Crystals that contain copper screened for a wanted maximum zone-centre phonon frequency without LO shift

Among 11 crystals that contain copper, we looked for a maximum zone-centre phonon frequency without LO shift of 359 cm⁻¹, within 8 cm⁻¹. The maximum zone-centre phonon frequency without LO shift was computed with PBE in VASP for one candidate at a time. Earlier calculations provide the volume per atom for all candidates. The table lists them.

| candidate | structure | volume per atom (Å³) |
|---|---|---|
| AlCuO2 | P3m1 | 11.44 |
| CuRh | WC type | 13.31 |
| ZnNiCu2 | P4/mmm | 12.05 |
| Cu2PdSn | P-6m2 | 17.40 |
| CuAgBr2 | R3m | 26.98 |
| Al3CuPt | P3m1 | 15.79 |
| V6NiCu | Pm-3 | 12.90 |
| GaCuTeSe | P4/mmm | 21.03 |
| Cu3Au | Cu3Au type | 13.52 |
| Al2CuRh | P4/mmm | 13.47 |
| CuCl | zinc blende | 19.97 |

Earlier results for crystals that contain copper show that those with a larger volume per atom mostly have a lower maximum zone-centre phonon frequency without LO shift. We used this to guide the choice.

CuAgBr2 was calculated first. It gives 153 cm⁻¹.

The value is too low. The next candidate, GaCuTeSe, has a smaller volume per atom of 21.03 Å³ and gives 170 cm⁻¹.

The result falls short of the target. Al3CuPt, with its smaller volume per atom of 15.79 Å³, gives 360 cm⁻¹.

This is the crystal that was sought.